### Selecting from films that contain silicon by work function

Among 10 films that contain silicon, we look for one with a work function of 4.620 eV, within 0.040 eV. Each candidate is calculated in turn, using PBE in VASP. Earlier calculations give the following values of mean nearest-neighbour distance for the candidates.

| candidate | crystal structure | film | mean nearest-neighbour distance (Å) |
|---|---|---|---|
| CoSi(110) | CsCl type | 7.9 Å | 2.3466 |
| LiYAlSi2(100) | Imm2 | 8.1 Å | 2.6067 |
| HfTiSi2(010) | Pmc2_1 | 10.3 Å | 2.5156 |
| Si2C(010) | C2/m | 4.8 Å | 1.7414 |
| TiPdSi2(010) | P2_1/m | 5.3 Å | 2.4451 |
| WMoSi3Ge(110) | P4mm | 9.2 Å | 2.5468 |
| TiSi2(001) | – | 9 Å, Ti at the surface | 2.5087 |
| IrSi(001) | Pnma | 6.3 Å | 2.3844 |
| TiSi(110) | rock salt | 3.6 Å | 2.4618 |
| NiPtSiGe(100) | P2_1 | 14.6 Å | 2.4127 |

For films that contain silicon, previous results suggest that the work function is mostly smaller where the mean nearest-neighbour distance is larger. The choice is guided by this.

For the first candidate, HfTiSi2(010), the calculation gives 3.931 eV.

That is too low, so next we take a crystal with a smaller mean nearest-neighbour distance: IrSi(001), whose mean nearest-neighbour distance is 2.3844 Å. It gives 4.826 eV.

A linear estimate based on the last two results suggests a mean nearest-neighbour distance of about 2.4146 Å. We therefore calculate NiPtSiGe(100), whose mean nearest-neighbour distance of 2.4127 Å is the nearest remaining, and find 4.657 eV.

That matches 4.620 eV within the tolerance, so this crystal is the one sought, found after three runs.